The c-axis Drude plasma energy of crystals that contain cobalt and a search for a target value

We have 10 crystals that contain cobalt to choose from. We want one with a c-axis Drude plasma energy of 5.16 eV, give or take 0.08 eV. Each candidate is calculated in turn with PBEsol in VASP. We already know the Fermi velocity of each candidate from earlier calculations:

```json
[
  {"candidate": "AlCoNi (P3m1)", "mean Fermi velocity (×10⁵ m/s)": 2.12},
  {"candidate": "CoRu2W (P4/mmm)", "mean Fermi velocity (×10⁵ m/s)": 4.09},
  {"candidate": "MnFe2Co (P3m1)", "mean Fermi velocity (×10⁵ m/s)": 2.78},
  {"candidate": "FeCo2Ni (I4/mmm)", "mean Fermi velocity (×10⁵ m/s)": 3.10},
  {"candidate": "NbCo2Ru (P4/mmm)", "mean Fermi velocity (×10⁵ m/s)": 3.30},
  {"candidate": "Co2NiIr (P3m1)", "mean Fermi velocity (×10⁵ m/s)": 2.46},
  {"candidate": "TiAlCo (I4mm)", "mean Fermi velocity (×10⁵ m/s)": 2.34},
  {"candidate": "Co2NiAg (R3m)", "mean Fermi velocity (×10⁵ m/s)": 3.18},
  {"candidate": "Co3Cu (P-6m2)", "mean Fermi velocity (×10⁵ m/s)": 2.77},
  {"candidate": "CoNiPd2 (P-6m2)", "mean Fermi velocity (×10⁵ m/s)": 2.56}
]
```

We can lean on earlier results for crystals that contain cobalt. In those, crystals with a higher Fermi velocity mostly had a higher c-axis Drude plasma energy. The choice follows this trend.

First up is MnFe2Co, with a c-axis Drude plasma energy of 5.66 eV. Too high. The next candidate should have a lower Fermi velocity. We choose Co2NiIr, whose Fermi velocity is 2.46 ×10⁵ m/s, and get 3.81 eV. Using a straight line through the last two results, we aim for a Fermi velocity near 2.69 ×10⁵ m/s. The best match left is Co3Cu, at 2.77 ×10⁵ m/s. It gives 5.21 eV. It meets the target within the tolerance. We have found our crystal.